This search uses r2SCAN in VASP to find the biaxial strain in the (001) plane at which W (bcc) reaches a density of 19.8 g/cm³ within 0.1 g/cm³. Only a fixed set of settings is available for the runs, namely -4.5, -3, -1.5 and 0 %.

Our first calculation is at -3 %. The result is 20.2 g/cm³. The result so far is too high. Since stretching a crystal usually lowers its density, the next setting should lie on the side that corrects this, so we ran 0 %, which gave 19.4 g/cm³. From a linear estimate based on the last two runs, about -1.5 % should reach the target. The closest setting available is -1.5 %, giving 19.8 g/cm³. This meets the target within the tolerance, and the search stops here. All together, three runs were made.